The static permittivity of ZrGeO4 (Cmmm) is to be brought to 23.8, within 0.1, by varying the pressure. Each run is a PBEsol calculation in VASP 6.6.1. Runs are possible only at the following settings: 0, 1.5, 3, 4.5 and 6 GPa.

The search starts at 0 GPa, which gives 24.4.

With the first run at the edge of the range already too high, the remaining candidates all lie on one side. The next is 1.5 GPa, with 23.8.

This lies within the tolerance of the target, so no further run is needed. Total: two runs.